The volume per atom of LiZnP (half-Heusler) depends on the pressure. We look for the pressure at which it equals 14.02 Å³, within 0.09 Å³. All runs use PBEsol in CP2K 2026.2. Runs are possible only at the settings 0, 4, 8 and 12 GPa.

A first calculation at 0 GPa yields 15.35 Å³. Physics helps here: pressure lowers the volume per atom. The current value is too high. So we move to 4 GPa. Its result is 14.58 Å³.

A linear estimate from the last two runs gives about 6.9 GPa. The nearest setting we can use is 8 GPa. There the value is 13.97 Å³. The tolerance is met. The search took three runs.

All runs from this exercise are collected in the following table. The order is the order of calculation.

<table>
<tr><th>pressure (GPa)</th><th>volume per atom (Å³)</th></tr>
<tr><td>0</td><td>15.35</td></tr>
<tr><td>4</td><td>14.58</td></tr>
<tr><td>8</td><td>13.97</td></tr>
</table>